Share of Al replaced by Zn as a control on the mean nearest-neighbour distance of Mg5Al3 (Amm2)

This search looks for the share of Al replaced by Zn that brings the mean nearest-neighbour distance of Mg5Al3 (Amm2) to 2.978 Å within 0.004 Å. All runs use r2SCAN in the unnamed code. The available settings were limited to 0, 33.3, 66.7 and 100 %.

With the setting at 33.3 %, the first result is 2.952 Å.

The result lies below the target. To find out which way to move, the next run is made at 0 %, which gives 2.979 Å. Here the target of 2.978 Å is met within the tolerance, after two runs in total.